At what thickness of a film with (001) faces does the net spin moment per atom of LaMnSi2 (Cmcm) reach 0.542 μB, to within 0.004 μB? This question is addressed here by calculations with PBEsol in VASP. The set of settings at which calculations were possible is limited to 4, 6, 8 and 10 Å.

A first run is made at 10 Å, giving 0.534 μB. A value that is too low at an extreme setting leaves only one direction open. Accordingly, 6 Å was examined next, and it gave 0.614 μB. The results at 6 Å and 10 Å lie on either side of the target, so the next run is placed between them, at 8 Å. It gives 0.543 μB. This lies within the tolerance around the target of 0.542 μB, and the search ends after three runs.